To find the biaxial strain in the (001) plane that brings the volume per atom of Ga5As4P (Imm2) to 22.542 Å³ (within 0.050 Å³), I ran a series of LDA calculations with GPAW 26.7.0. For this one, runs can be done at -1.5, 0, +1.5 and +3 % and nowhere in between.

A first calculation at 0 % comes out at 21.854 Å³.

At this point the result is too low. The physics helps here: stretching a crystal usually gives it more volume. So +1.5 % is the sensible next step, and it returns 22.191 Å³.

A linear estimate from the last two runs says about +3.1 %. So the next run is at +3 %, the nearest available, giving 22.509 Å³.

That is within the tolerance, so the search stops here.

Here is the full list of runs, in the order I ran them:

| strain (%) | volume per atom (Å³) |
|---|---|
| 0 | 21.854 |
| 1.5 | 22.191 |
| 3 | 22.509 |